At which strain along [001] under uniaxial stress does the band gap of Y2ScIn3N6 (C2) come to 2.17 eV, within 0.01 eV? This is determined from HSEsol calculations carried out in VASP. All values refer to crystal structures that had been relaxed with r2SCAN in an earlier step. Runs can be performed at 0, +0.8, +1.6 and +2.4 % and at no other settings.

The initial run is made at 0 % and yields 2.29 eV. The search began at an extreme of the available settings. The value obtained there was too high, which leaves only settings on one side. Of these, +1.6 % is taken next and gives 2.21 eV. A linear estimate from the last two runs gives about +2.40 %. Since +2.4 % is the nearest available setting, it is used next, yielding 2.16 eV. With this result inside the tolerance, the search ends.

The runs described above are listed below in the order in which they were performed.

| strain (%) | band gap (eV) |
|---|---|
| 0 | 2.29 |
| 1.6 | 2.21 |
| 2.4 | 2.16 |